Calculations with r2SCAN+D4 in the unnamed code were used to find the biaxial strain in the (10-10) plane at which the mean nearest-neighbour distance of LaCuO2 (R-3m) came to 1.9372 Å, to within 0.0010 Å. Runs were available for -1.6, -0.8, 0, +0.8 and +1.6 %, and only for these.

The first run, at +1.6 %, gave 1.9636 Å.

The result up to this point was too high, and stretching a crystal usually moves its atoms apart. The search accordingly moved to 0 %, where the value was 1.9540 Å.

The step had been in the right direction but too short. The next run, at -1.6 %, went further and gave 1.9378 Å.

The result lay within the tolerance of the target, so no further runs were made.